Selecting a crystal with a target band gap from crystals of space group P1

Among 12 crystals of space group P1, the aim was to find one with a band gap of 0.64 eV within 0.03 eV. The band gap was calculated for one candidate at a time with rVV10 in VASP 6.6.1. The table below gives the formation energy for each candidate, as obtained in previous calculations.

```
candidate	formation energy (eV/atom)
PTeS2	-0.0990
SbTeS2	-0.1684
Ge2SnPbF8	-2.3626
SnTeSe	-0.1929
Al3GaTe10	-0.2751
Ge4Sn4Te9S3	-0.1873
AsTeS2	-0.0986
Si4Sn4Te9S3	-0.2259
Zn5HgS6	-0.6235
AlGa3Te10	-0.2273
Zn2HgS3	-0.5190
ZnHg2S3	-0.3458
```

Among crystals of space group P1, earlier results showed that the band gap was mostly smaller where the formation energy was higher, and candidates were chosen accordingly. The first candidate was SbTeS2, for which the band gap came out as 0.16 eV. As the last result was too low, the search moved to a lower formation energy and took Zn2HgS3 (-0.5190 eV/atom), giving 0.72 eV. From the last two results, a straight line indicated a formation energy of about -0.4689 eV/atom. Of the crystals not yet calculated, ZnHg2S3 (-0.3458 eV/atom) was closest and gave 0.96 eV. The rule of thumb failed for ZnHg2S3, whose result lay further from the target. The formation energy alone was therefore not decisive, and the search went on. Since the value exceeded the target, the next candidate had a higher formation energy. This was Ge4Sn4Te9S3 (-0.1873 eV/atom), which gave 0.26 eV. The straight line through the previous two results reached the target at a formation energy of about -0.2733 eV/atom. Among those left, Al3GaTe10 was nearest, at -0.2751 eV/atom, and its result was 0.63 eV. This matched the target of 0.64 eV within the tolerance, so this crystal was the one being looked for.